**Identification of a crystal with a specified ionisation energy among films with (0001) faces**

An ionisation energy of 4.3 eV, within 0.2 eV, is the target of this search among 14 films with (0001) faces. For each candidate, the ionisation energy is obtained from a separate PBEsol calculation in GPAW.

Earlier calculations provide the band gap for each candidate. These values are collected below.

```
candidate        crystal structure                              film  band gap (eV)
Si15P2N18(0001)                  –             7 Å, P at the surface          1.484
GeO2(0001)                  P3_221                            15.2 Å          3.468
Si5S2O8(0001)                    –             9 Å, S at the surface          2.900
C5S2O8(0001)                     –             8 Å, S at the surface          2.441
YOF(0001)                     R-3m                             6.3 Å          4.797
Sc2O3(0001)                   R-3c                             9.4 Å          4.120
Ge(0001)                  P6_3/mmc                   9.9 Å, H-capped          0.175
Ge15P2N18(0001)                  –             8 Å, P at the surface          0.996
Ga2Se3(0001)                P6_122                             9.6 Å          1.200
C(0001)                   P6_3/mmc                   6.2 Å, H-capped          2.592
AlInTe3(0001)                  R-3                             6.5 Å          0.342
Y2O3(0001)                    R-3c                            10.0 Å          2.450
Si3F(0001)                       –  10 Å, H-capped, F at the surface          0.556
Bi(0001)                      R-3m                             3.9 Å          0.492
```

In earlier results for films with (0001) faces, the ionisation energy is mostly higher when the band gap is larger. The selection of candidates is based on this.

The search starts with Si15P2N18(0001), which gives 5.8 eV. A smaller band gap is sought in the next candidate because the last result lies above the target. This leads to Ge(0001), with 0.175 eV, which gives 4.3 eV. This crystal is therefore accepted as the one looked for, and the search is concluded.